Which of 11 crystals of space group P-62m has a density of 9.477 g/cm³, within 0.300 g/cm³? The density is calculated for one candidate at a time with PBE in Quantum ESPRESSO. Known beforehand is the mean atomic mass of every candidate:

| candidate | mean atomic mass (u) |
|---|---|
| Pd6SiGe2 | 90 |
| CaAgP | 60 |
| Sc10Si3Ge3 | 47 |
| KS | 36 |
| MnCoP | 48 |
| NaS | 28 |
| ZrZnP | 63 |
| NiPdAs | 80 |
| LaMgTl | 123 |
| LiS | 20 |
| Co9Rh2Ir | 77 |

For crystals of space group P-62m, earlier results link mean atomic mass and density. A higher mean atomic mass usually comes with a higher density. The next candidate is chosen on this basis.

The first calculation, for LiS, gives 1.906 g/cm³. This is below the target. A candidate with a higher mean atomic mass is needed, and Pd6SiGe2 (90 u) is chosen. It gives 9.941 g/cm³. A straight line through the last two results reaches the target at a mean atomic mass near 86 u. The closest candidate still left is NiPdAs (80 u), which gives 9.301 g/cm³. This crystal is the one sought. No further candidates need checking.